At which biaxial strain in the (001) plane does the density of Ga2In2GeO8 (C2/m) come to 5.76 g/cm³, within 0.01 g/cm³? We answer this with MACE-MPA-0 calculations in MACE. We can run the calculation at -3, -2, -1 and 0 %, and at no other setting.

First run: at 0 %, the value is 5.62 g/cm³.

The value so far is too low. We know that stretching a crystal usually lowers its density. The next setting is therefore -2 %. It gives 5.76 g/cm³.

This matches the target of 5.76 g/cm³ within the tolerance. The search ends after two runs.